For Li2Se (antifluorite), we look for the pressure that brings the volume per atom to 17.016 Å³, within 0.100 Å³. Each setting is calculated with PBEsol, using SIESTA 5.4.2. Possible runs are restricted to the settings 0, 2, 4, 6 and 8 GPa.

The first run, at 4 GPa, gives 16.249 Å³. Current value: too low. Because pressure lowers the volume per atom, the search moves toward 0 GPa. Result: 17.832 Å³. The linear estimate from the last two runs is about 2.1 GPa. The nearest setting that can be used is 2 GPa. It gives 16.958 Å³. Since this lies within the tolerance, the setting is accepted and the search ends.

The following table sets out each of these runs in the order in which it was made.

```
pressure (GPa),volume per atom (Å³)
4,16.249
0,17.832
2,16.958
```